This search covers 12 films with (110) faces. The target is an ionisation energy of 8.1 eV, with a tolerance of 0.1 eV, and I calculate the candidates singly with PBEsol in Quantum ESPRESSO 7.5.

I start from earlier calculations, which give the band gap for every candidate:

```json
[
  {"candidate": "CsKSiF6(110)", "crystal structure": "F-43m", "film": "9.1 Å", "band gap (eV)": 6.62},
  {"candidate": "MgS(110)", "crystal structure": "rock salt", "film": "11.0 Å", "band gap (eV)": 1.76},
  {"candidate": "Sc2Si2O7(110)", "crystal structure": "C2/m", "film": "5.1 Å", "band gap (eV)": 3.73},
  {"candidate": "ZnSe(110)", "crystal structure": "zinc blende", "film": "6.0 Å", "band gap (eV)": 1.93},
  {"candidate": "Sc2GaN3(110)", "crystal structure": "I4/mmm", "film": "8.8 Å", "band gap (eV)": 1.06},
  {"candidate": "GaAlN2(110)", "crystal structure": "P4/mmm", "film": "10.3 Å", "band gap (eV)": 0.67},
  {"candidate": "Pb5Te4Se(110)", "crystal structure": "I4/mmm", "film": "12.8 Å", "band gap (eV)": 0.87},
  {"candidate": "HfSiO4(110)", "crystal structure": "I4_1/amd", "film": "4.7 Å", "band gap (eV)": 4.06},
  {"candidate": "GaP(110)", "crystal structure": "zinc blende", "film": "15.4 Å", "band gap (eV)": 1.00},
  {"candidate": "Cs2SiF6(110)", "crystal structure": "Fm-3m", "film": "6.3 Å", "band gap (eV)": 6.52},
  {"candidate": "BaCaTe2(110)", "crystal structure": "–", "film": "10 Å, Ca at the surface", "band gap (eV)": 1.50},
  {"candidate": "Al7As5P2(110)", "crystal structure": "–", "film": "14 Å, P at the surface", "band gap (eV)": 0.71}
]
```

I used a trend from earlier results for films with (110) faces. Those with a larger band gap mostly also have a higher ionisation energy. Starting with MgS(110), I get 5.1 eV for the ionisation energy. The value is below the target. I therefore chose Cs2SiF6(110), with its larger band gap of 6.52 eV, and got 7.9 eV. Since the result is too low, I moved to CsKSiF6(110), whose band gap is larger at 6.62 eV. The result is 8.0 eV. With this result, I have found the crystal I was looking for, after three runs.